The aim is to find which of 10 crystals that contain tin has a band gap of 2.073 eV, within 0.080 eV. The band gap is calculated for one candidate at a time with B3LYP in PySCF. Before the calculations, the structures were relaxed using PBEsol. Each candidate is listed below with its known mean atomic mass.

| candidate | structure | mean atomic mass (u) |
|---|---|---|
| SnSb2Te4 | I-4m2 | 124.66 |
| Si5Sn3 | P-43m | 62.07 |
| SnPbO3 | P4mm | 74.78 |
| Ba3SnS4 | Pm-3m | 82.37 |
| SnO2 | rutile | 50.24 |
| SnO2 | P4_2/mnm | 50.24 |
| Si5Sn3 | Pmm2 | 62.07 |
| GeSn2Te3 | P-3m1 | 115.47 |
| SnPbO3 | Amm2 | 74.78 |
| GeSnTeS | R3m | 87.75 |

The choice was guided by earlier results for crystals that contain tin, in which a higher mean atomic mass mostly comes with a smaller band gap.

SnO2 (rutile) is calculated first. Its band gap is 2.877 eV. The value is above the target, and SnPbO3 (P4mm), with a higher mean atomic mass of 74.78 u, is tried next. It gives 2.713 eV. The value exceeds the target. Next is GeSnTeS, whose mean atomic mass is higher, at 87.75 u. The result is 0.925 eV. A straight line through the last two results puts the target at a mean atomic mass of about 79.42 u. Of the candidates left, Ba3SnS4 comes nearest, with 82.37 u, and it gives 2.091 eV. With this result the search is complete: this crystal is the one required.